## Selecting from crystals that contain tin by volume per atom

We look among 14 crystals that contain tin for one with a volume per atom of 22.964 Å³, within 0.500 Å³. The volume per atom is calculated for one candidate at a time, with PET-OMat-S in UPET 0.3.1. The mean atomic mass is known for every candidate. It is listed below.

```
candidate           mean atomic mass (u)
InCoAu2Sn (P3m1)                   137.3
Si3Ge3SnC (Pm)                      54.1
Co3GeSnS2 (R-3m)                    61.8
CuHg2Sn (Heusler)                  145.9
GeSn2N4 (Pm)                        52.3
SnC7 (P3m1)                         25.3
NbSi2SnC2 (P3m1)                    48.6
Si2SnO6 (C2/c)                      30.1
MgIn2Sn (Cmmm)                      93.2
NiSn (CsCl type)                    88.7
Ge3SnS4 (C2/m)                      58.1
La2AuPt3SiSn3 (P1)                 144.4
La2ZnCu2Sn (Pc)                     98.2
PrAuSn (P6_3/mmc)                  152.2
```

Earlier results for crystals that contain tin show that a higher mean atomic mass mostly goes with a larger volume per atom. This guides the choice.

1. The first candidate is NbSi2SnC2. Its volume per atom comes out at 15.142 Å³.
2. Below the target, the search moves to a higher mean atomic mass and takes La2ZnCu2Sn (98.2 u). This gives 23.162 Å³.

It meets the target within the tolerance. The search ends after two runs.